# Finding the share of Si replaced by Ge that gives PdPtSi (P-62m) a chosen lattice parameter a

At what share of Si replaced by Ge does the lattice parameter a of PdPtSi (P-62m) reach 6.520 Å, within 0.010 Å? Calculations with PET-OMat-S in UPET answer this. The available settings are 0, 33.3, 66.7 and 100 %. No others can be computed.

The first setting tried is 0 %. It yields 6.418 Å. The result is too low, and the first run sat at the edge of the range. So only one direction is left. Running 33.3 % gives 6.514 Å. Close enough to the target of 6.520 Å. The search ends after two runs.